# Biaxial strain in the (0001) plane and the mean nearest-neighbour distance of Bi2TeI (R-3m): locating a target value

We want the mean nearest-neighbour distance of Bi2TeI (R-3m) to be 3.119 Å, within 0.001 Å. The question is which biaxial strain in the (0001) plane gives this. Calculations with PBE+D3(BJ) in VASP answer it. Only the following settings can be computed: -1.5, -0.75, 0, +0.75 and +1.5 %.

The first setting is 0 %. The value there is 3.107 Å. The value so far is too low. We know that stretching a crystal usually moves its atoms apart. So the next setting is +0.75 %, on the side this points to. It gives 3.113 Å. Draw a straight line through the last two results. It meets the target near +1.50 %. We run at +1.5 %, the closest setting. The result is 3.119 Å. This is within the tolerance, so the search ends.